The aim is to identify, among 12 crystals that contain thallium, a crystal with an elastic constant C13 within 1 GPa of 10 GPa. The elastic constant C13 is obtained with PET-OMAD-S in UPET for a single candidate at a time.

The formation energy of each candidate, known from earlier calculations, is listed in the table below.

| candidate | formation energy (eV/atom) |
|---|---|
| Cs2InTlCl6 (P4/mmm) | -1.42 |
| Mg4TlSb (R-3m) | -0.19 |
| AlTlPt4P3I3 (P3m1) | -0.29 |
| Tl3SbSe3 (R3m) | -0.30 |
| Zn3TlAs2P (P-6m2) | -0.02 |
| Zr2Al3Tl3 (P-4m2) | -0.13 |
| Li3TlH8N4 (I-4) | -0.43 |
| LuYTl6 (P4/mmm) | -0.25 |
| ZnTl2GeSe4 (I-42m) | -0.42 |
| HfAlTlP2 (P-4m2) | -0.23 |
| AlTlAsP (R3m) | -0.11 |
| Sr2InTlCd4 (R-3m) | -0.26 |

Within crystals that contain thallium, earlier calculations show that a higher elastic constant C13 mostly accompanies a higher formation energy. Candidates are chosen with this in mind. Starting with Zn3TlAs2P, one obtains an elastic constant C13 of 45 GPa. A lower formation energy is called for, as the last value was too high. For Li3TlH8N4, with a formation energy of -0.43 eV/atom, the calculation gives 10 GPa. This crystal is the one sought, and the search concludes after two runs.